Which pressure gives Co2PtMo (I4/mmm) the mean nearest-neighbour distance I wanted

To find the pressure that brings the mean nearest-neighbour distance of Co2PtMo (I4/mmm) to 2.5187 Å (within 0.0010 Å), I ran a series of PBEsol calculations in VASP. The only settings I can do runs at are 0, 2.5, 5, 7.5 and 10 GPa.

At 0 GPa the first calculation gives 2.5411 Å.

At this point the value is too high. Since pressure usually brings the atoms closer together, I moved to 2.5 GPa, which gave 2.5332 Å.

A linear estimate from the last two runs gives roughly 7.1 GPa, so the next run was at 7.5 GPa, the closest I can do, with 2.5184 Å.

That falls inside the tolerance, and the search took three runs in total.